At which biaxial strain in the (10-10) plane does the maximum zone-centre phonon frequency without LO shift of SiC (wurtzite) come to 850.2 cm⁻¹, within 3.0 cm⁻¹? This is determined with PBEsol in VASP 6.6.1. Computations were restricted to -1.2, 0, +1.2 and +2.4 %.

We start at 0 %, which gives 825.8 cm⁻¹. This falls short of the target, and a single point does not show which way to move. A run at +2.4 % gives 781.1 cm⁻¹.

A linear estimate from the last two runs puts the target at about -1.3 %. The nearest setting available is -1.2 %, which gives 850.7 cm⁻¹. The target of 850.2 cm⁻¹ is thus met within tolerance, after three runs.